## Density of YScAl2O6 (R32) as a function of pressure

This memo describes a search for the pressure at which YScAl2O6 (R32) has a density of 4.92 g/cm³, with a tolerance of 0.01 g/cm³. The calculations use PET-MAD-S 1.6 in UPET 0.3.1. Calculations are available only at the following settings: 0, 1.5, 3, 4.5 and 6 GPa.

An initial run is made at 0 GPa and gives 4.81 g/cm³. With the result too low, the next setting is chosen on the side indicated by physics: pressure raises the density. The run at 1.5 GPa returns 4.85 g/cm³. A straight line through the last two runs reaches the target at about 4.1 GPa. The nearest available setting is 4.5 GPa, which gives 4.92 g/cm³. The result is close enough to the target, and the search stops after three runs.